**Which biaxial strain in the (001) plane gives HfTi2GeO8 (P2) the wanted volume per atom**

The question here is which biaxial strain in the (001) plane brings the volume per atom of HfTi2GeO8 (P2) to 11.86 Å³, within 0.01 Å³. I ran CHGNet 0.3.0+D3(BJ) in the chgnet package to find it. The available runs cover -1.2, 0, +1.2 and +2.4 % and nothing in between.

My first calculation is at 0 %. It gives 11.92 Å³.

At this point the value was too high, and it is known that stretching a crystal usually gives it more volume. Following that, I tried -1.2 %, which gave 11.86 Å³.

This result meets the target within the tolerance, and two runs were enough.